This memo describes a search among 12 crystals that contain silicon for one with a Debye temperature of 551.29 K, within 10.00 K. Candidates are calculated one by one with PET-MAD-S 1.6 in UPET.

The mean atomic masses of the candidates are known beforehand and are tabulated below.

```
candidate,mean atomic mass (u)
NaCuSi (P6_3/mmc),38
SiGeSn2 (C222),85
Si4GeSn3 (Pm),68
WMoSi2Ge2 (Amm2),80
MgSiAs2 (Pna2_1),51
Si2GeSnC2 (I-4m2),45
Si5GePbC5 (Cm),40
Zn4SiGe3N8 (P1),39
Si8GeC3 (Cm),28
Ti3WSi4 (Pmm2),55
Zr4Si7Ge (Cm),53
Si3N4 (P6_3/m),20
```

For crystals that contain silicon, earlier results indicate that the Debye temperature is mostly lower where the mean atomic mass is higher. This trend is used to select the next candidate.

The initial candidate is Si3N4, which gives 940.66 K.

The result lies above the target, so Ti3WSi4 is taken next because of its higher mean atomic mass of 55 u. It gives 426.78 K.

A straight line through the last two results puts the target at a mean atomic mass of about 47 u. Of the remaining candidates, Si2GeSnC2 comes nearest (45 u), and it gives 550.77 K.

This crystal matches the target of 551.29 K within the tolerance. The search ends after three runs.